**A target mean nearest-neighbour distance among crystals of space group C2/c that contain oxygen**

The task is to find which of 10 crystals of space group C2/c that contain oxygen has a mean nearest-neighbour distance of 1.62 Å, within 0.02 Å. The mean nearest-neighbour distance is calculated for one candidate at a time, with SevenNet-0 in SevenNet 0.13.0.

What we know beforehand is the mean atomic mass of every candidate, listed here:

\begin{tabular}{lr}
\hline
candidate & mean atomic mass (u) \\
\hline
RbBiO2 & 81.6 \\
Ag2PbO2 & 91.0 \\
SiO2 & 20.0 \\
Al2Ge2O7 & 28.3 \\
Hf2N2O & 80.2 \\
BiSbO4 & 65.8 \\
CO2 & 14.7 \\
TaAlO4 & 45.3 \\
Sn2TeO5 & 55.6 \\
FeSbO2F2 & 41.3 \\
\hline
\end{tabular}

Within crystals of space group C2/c that contain oxygen, those with a higher mean atomic mass have in earlier results mostly shown a larger mean nearest-neighbour distance, so the mean atomic mass serves as a guide when choosing among the candidates.

For the first candidate, CO2, the calculation gives 1.38 Å.

The result is too low, so we pick FeSbO2F2, which has a higher mean atomic mass of 41.3 u. Its calculation gives 1.99 Å.

Taking the last two results as points on a straight line places the target at a mean atomic mass near 25.2 u. With 28.3 u, Al2Ge2O7 is the nearest remaining candidate. It gives 1.76 Å.

A linear estimate based on the last two results gives a mean atomic mass of about 20.4 u, and SiO2, with 20.0 u, is closest among the remaining candidates. Its result is 1.62 Å.

The search is thus finished after four runs, since this crystal is the one we set out to find.